Target: an electron affinity of 3.756 eV, within 0.030 eV, among 9 sheets that contain tellurium. Candidates are computed in turn with r2SCAN+rVV10 in VASP 6.6.1. The geometries used here were relaxed with rev-vdW-DF2 beforehand. The band gap of every candidate is known from earlier calculations and listed below.

```
candidate,form,band gap (eV)
Sn2BiSb3Te8,2 layers,0.501
GeSnBi4Te8,single layer,0.892
FePTe3,single layer,0.364
PbSb2Te4,single layer,1.006
Sn2TeSe,2 layers,0.827
CrSiTe3,single layer,0.757
PbBi2Te4,2 layers,0.802
WMoTe4,single layer,1.205
WTeSe,2 layers,1.181
```

Among sheets that contain tellurium, those whose band gap is larger have mostly shown a smaller electron affinity in earlier results. The search uses this as a guide. Starting with FePTe3, the calculated electron affinity is 4.764 eV. To come down, the next choice is PbSb2Te4, whose band gap of 1.006 eV is larger. It gives 4.255 eV. This is too high. The next candidate should have a larger band gap. WMoTe4, at 1.205 eV, gives 3.734 eV. The result meets the target of 3.756 eV, which ends the search with this crystal.